Finding the share of Ga replaced by Al that gives GaInSbAs (P3m1) a chosen mean nearest-neighbour distance

We look for the share of Ga replaced by Al at which the mean nearest-neighbour distance of GaInSbAs (P3m1) reaches 2.6604 Å within 0.0006 Å, and answer this with PET-OMat-S calculations in UPET. Calculations are possible at 0, 33.3, 66.7 and 100 % and at no intermediate or further settings.

A first calculation at 66.7 % gives 2.6492 Å. To find the direction from a value that is too low, we add a run at 33.3 %, which yields 2.6509 Å. The direction is right, but the step is too short. At 0 %, further along, the result is 2.6601 Å. This lies within the tolerance of the target, so the search ends.